## Tuning the formation energy of Pd2Ge (P-62m) by share of Ge replaced by Si

This search looks for the share of Ge replaced by Si that gives Pd2Ge (P-62m) a formation energy of -0.6781 eV/atom, within 0.0200 eV/atom. All runs use PBEsol in the unnamed code. Calculations can be done for 0, 33.3, 66.7 and 100 % and for no other settings.

At 100 %, the first calculation gives -0.7618 eV/atom.

An extreme setting was used for the first run. The value it gave was too low. The search can only move one way from there. 33.3 % came next. It gave -0.6358 eV/atom.

The last two points on a straight line give about 56 % for the target. The run goes to 66.7 %, the nearest option, and gives -0.7155 eV/atom.

The target of -0.6781 eV/atom is not met by any setting. It lies between the results for 33.3 % and 66.7 %. Both miss the tolerance. 66.7 % gives the closest value, -0.7155 eV/atom. Interpolation suggests about 51 %.